### Search over biaxial strain in the (001) plane for a chosen in-plane stress in Cd2SeS (I2_12_12_1)

The question is which biaxial strain in the (001) plane gives Cd2SeS (I2_12_12_1) an in-plane stress of -1.54 GPa, within 0.20 GPa. It is answered by calculations with Stillinger-Weber, carried out in LAMMPS 22 Jul 2025. Calculations are available only at the following settings: -2, -1, +1 and +2 %.

The search begins at +2 %, which gives 1.97 GPa. The next run uses -1 % and gives -1.10 GPa. This choice follows from the value so far being too high, since more stretching needs more tensile stress.

The last step went the right way but not far enough, so the next run is at -2 %. It gives -2.27 GPa. Neither -2 % nor -1 %, which are neighbouring settings, gives a result within the tolerance, although the target of -1.54 GPa lies between their values. The better of the pair is -1 %, giving -1.10 GPa. Interpolating linearly, the target would be met at about -1.4 %.